The question is which of 13 crystals of three elements has a minimum direct gap of 3.11 eV, within 0.20 eV. The minimum direct gap is calculated with LAK in VASP, one candidate at a time.

Previously calculated values of the formation energy are shown below. Each row is one candidate.

| candidate | structure | formation energy (eV/atom) |
|---|---|---|
| Si3Ge5Sn2 | I-4m2 | 0.10 |
| SnSiO4 | P-42_1m | -2.32 |
| ZrSiC2 | P3m1 | -0.12 |
| CaZrO3 | cubic perovskite | -3.46 |
| TiSiO4 | Cmmm | -3.06 |
| GaBAs2 | R3m | -0.05 |
| YGaN2 | P-4m2 | -0.98 |
| PbZrO3 | cubic perovskite | -2.81 |
| TiSiO4 | F-43m | -3.14 |
| Li5TaSe5 | C2/m | -1.10 |
| Ca2ZrO4 | I4/mmm | -3.37 |
| KHBr2 | I4/mcm | -1.27 |
| CaZnO2 | I4_1/amd | -2.43 |

Among crystals of three elements, a higher formation energy usually goes with a smaller minimum direct gap. The search uses this to pick the next candidate.

1. The first candidate is Si3Ge5Sn2. Its minimum direct gap comes out as 0.54 eV.
2. The value is too low. The next crystal, SnSiO4, has a lower formation energy of -2.32 eV/atom. The result is 3.08 eV.

The search is complete after two runs. This crystal meets the target.